Selecting among crystals of space group C2/m by formation energy

The goal is a formation energy of -0.21 eV/atom, within 0.04 eV/atom, and the candidates are 11 crystals of space group C2/m. Calculations with PBE in SIESTA are done for one candidate at a time. The table below lists the mean nearest-neighbour distance of every candidate, taken from earlier calculations.

| candidate | mean nearest-neighbour distance (Å) |
|---|---|
| In3Au5O4 | 2.139 |
| CoPd2Rh | 2.688 |
| CdSbS2Br | 2.629 |
| Pb2BiPS6 | 2.488 |
| TaNbRe2 | 2.755 |
| Ti5TaC6 | 2.171 |
| HfZnO3 | 1.990 |
| Ca6MgAu | 3.196 |
| Sn6SeS5 | 2.933 |
| AlCo2CuO4 | 1.905 |
| CuAu2Sn3 | 2.756 |

For crystals of space group C2/m, earlier results indicate that the formation energy is mostly higher where the mean nearest-neighbour distance is larger. The choice of candidates follows this trend. A first calculation for Ti5TaC6 gives a formation energy of -0.94 eV/atom. Since the value is too low, the next choice is CdSbS2Br, with a larger mean nearest-neighbour distance of 2.629 Å. The result is -0.69 eV/atom. The result is below the target. We therefore move to a crystal with a larger mean nearest-neighbour distance, namely Sn6SeS5 (2.933 Å), which gives -0.54 eV/atom. This is too low, so the next candidate has a larger mean nearest-neighbour distance: Ca6MgAu, whose mean nearest-neighbour distance is 3.196 Å. It gives -0.18 eV/atom. With this result, the search for a crystal near -0.21 eV/atom is complete.